Locating a prescribed substitution energy within phosphorus-doped crystals

Among 11 phosphorus-doped crystals, one with a substitution energy of 0.96 eV, within 0.20 eV, is wanted. Calculations with PBEsol in the unnamed plane-wave code treat one candidate at a time. Earlier calculations give the change in volume per atom of every candidate. These values are collected in the following table.

| candidate | crystal structure | defect | change in volume (%) |
|---|---|---|---|
| In2SbAs | I-42d | P-doped, cell of 32 atoms | -0.66 |
| Li2MnO3 | C2/m | P-doped, cell of 36 atoms | 4.78 |
| Cu2GeS3 | Imm2 | P-doped, cell of 30 atoms | 0.06 |
| GaTe | rock salt | P-doped, cell of 32 atoms | -2.22 |
| Y3BiO3 | C2/m | P-doped, cell of 28 atoms | 3.82 |
| SrRu2O6 | P-31m | P-doped, cell of 27 atoms | 0.54 |
| Mo6C5 | C2/m | P-doped, cell of 33 atoms | 3.56 |
| RuO2 | P4_2/mnm | P-doped, cell of 24 atoms | 4.33 |
| NbN | WC type | P-doped, cell of 36 atoms | 2.69 |
| ZnGa2S4 | P-42m | P-doped, cell of 28 atoms | 0.62 |
| ZrHfC2 | R-3m | P-doped, cell of 28 atoms | 2.94 |

Earlier results for phosphorus-doped crystals show that those with a larger change in volume per atom mostly have a higher substitution energy. This trend guides the choice of the next candidate.

Starting with P-doped Li2MnO3, we obtain 6.44 eV. The result exceeds the target. We therefore turn to P-doped GaTe, whose change in volume per atom of -2.22 % is smaller. Its value is 0.53 eV. The next candidate, P-doped In2SbAs, has a larger change in volume per atom of -0.66 %, since the last result was too low. It gives 0.04 eV. Contrary to the rule of thumb, P-doped In2SbAs takes the result further from the target. Other factors besides the change in volume per atom must play a part. We go on. Since the value is too low, the next candidate should have a larger change in volume per atom. For P-doped SrRu2O6 (0.54 %), the result is 2.17 eV. By a linear estimate from the last two results, the target corresponds to a change in volume per atom near -0.14 %. The closest remaining candidate is P-doped Cu2GeS3 (0.06 %), which yields 0.97 eV. This value is close enough to the target of 0.96 eV. The search among the crystals ends here.